A band gap to order: picking from crystals that contain scandium

The goal is a crystal with a band gap of 3.192 eV, within 0.100 eV, from a pool of 8 crystals that contain scandium. Calculations with r2SCAN, run in the unnamed code, check the candidates one by one. The following table lists the known mean atomic mass of each candidate.

| candidate | structure | mean atomic mass (u) |
|---|---|---|
| ScAlO3 | C2/c | 23.99 |
| ScZn2Au | Heusler | 93.17 |
| YScN2 | C2/m | 40.47 |
| ScAsS2 | C2/c | 46.00 |
| Sc2GeS | R-3m | 48.65 |
| ScAl3Ga2N6 | P3m1 | 29.12 |
| ScInN2 | P-6m2 | 46.95 |
| Sc2AlCo | P4/mmm | 43.96 |

The search is guided by earlier results for crystals that contain scandium, in which a higher mean atomic mass usually came with a smaller band gap. First up is ScInN2, which gives 0.628 eV. The result is too low. Aiming higher, we pick a candidate with a lower mean atomic mass, namely ScAl3Ga2N6 with 29.12 u, and obtain 3.172 eV. That matches the target of 3.192 eV within the tolerance, so the search ends with this crystal.